Which of 10 crystals of space group R3 has a Young's modulus of 76.6 GPa, within 4.0 GPa? We calculate the Young's modulus with SevenNet-0 in SevenNet 0.13.0, one candidate at a time. The formation energy of each candidate is known from earlier calculations and is listed below.

| candidate | formation energy (eV/atom) |
|---|---|
| Ga5InSb6 | -0.13 |
| Sc2SnPbO6 | -2.46 |
| Li2NbOsO6 | -1.92 |
| Ga5InP6 | -0.38 |
| In6AsP5 | -0.21 |
| HfCd2SnO6 | -2.01 |
| NaNb2AgO6 | -2.13 |
| Ga5InAs6 | -0.32 |
| CaCdSn2O6 | -1.90 |
| GaAuSn2O6 | -1.23 |

In earlier results for crystals of space group R3, the formation energy and the Young's modulus mostly move in opposite directions, so a higher formation energy points to a lower Young's modulus. This guides the choice. The search starts with Sc2SnPbO6, which gives 138.2 GPa. That is too high. Moving to a higher formation energy, we take GaAuSn2O6, whose formation energy is -1.23 eV/atom. Its result is 79.3 GPa. This crystal is the one we were looking for, so the search ends after two runs.